At which pressure does the density of Sr2TiSnO6 (P4/mmm) come to 6.01 g/cm³, within 0.02 g/cm³? The search answers this with PET-OMAD-S calculations in UPET 0.3.1. Calculations are available only at 0, 3, 6 and 9 GPa.

The search starts at 6 GPa. The result is 5.98 g/cm³. A result that is too low calls for a change of setting. The change is chosen because pressure raises the density. 9 GPa is taken next. It yields 6.07 g/cm³. The target is 6.01 g/cm³. It lies between the results of 6 GPa and 9 GPa, which are next to each other. Neither is close enough. The best available setting is 6 GPa, giving 5.98 g/cm³. Interpolating between the two gives about 7.0 GPa.